### How to screen crystals of space group Amm2 for a target formation energy

This search goes through 11 crystals of space group Amm2 to find one with a formation energy of -0.266 eV/atom, within 0.060 eV/atom. The formation energy is calculated with PBEsol in VASP 6.6.1, one candidate at a time. The following table shows the mean atomic mass of each candidate, known in advance.

```
candidate	mean atomic mass (u)
ZrTaSi4	64.1
Hf3Ti5N4	69.2
Al4AsN3	28.1
Al4SbAs3	56.8
Mg2CdHgSeS3	67.1
Ti2AlCo2Ir	72.1
CoRu5Si2Ge	77.0
Fe2NiCu4Pt	77.5
Cu3Ag3Sn2	94.0
ZrHfTi2O8	41.1
ZrHfCo4SiGe3	75.1
```

For crystals of space group Amm2, earlier results show a common pattern: when the mean atomic mass is higher, the formation energy is mostly higher as well. Let's use that to pick candidates.

First on the list is ZrHfTi2O8, which gives a formation energy of -3.271 eV/atom. This is too low, so a crystal with a higher mean atomic mass is taken next: Fe2NiCu4Pt, with 77.5 u. It gives 0.046 eV/atom. A straight line through the last two results puts the target at a mean atomic mass of about 74.1 u. Among the crystals left, ZrHfCo4SiGe3 comes nearest (75.1 u), and it gives -0.615 eV/atom. That falls short, so the next candidate is CoRu5Si2Ge, with a higher mean atomic mass of 77.0 u. Its result is -0.240 eV/atom. This crystal matches the target, which ends the search after four runs.